For CaMgSi2O6 (C2/c), runs with PBEsol in CP2K 2026.2 were used to locate the biaxial strain in the (001) plane that gives a band gap of 5.123 eV ± 0.020 eV. The crystal structures were relaxed beforehand with LDA. Calculations are available only at the following settings: -2, -1, 0, +1 and +2 %.

A first calculation at 0 % gives 5.206 eV. This is above the target. Since one run does not show which direction to take, a second run is made at +1 %, giving 5.109 eV. This is within the tolerance, and the search ends here. An interpolation between the runs places the exact value of 5.123 eV near +0.86 %.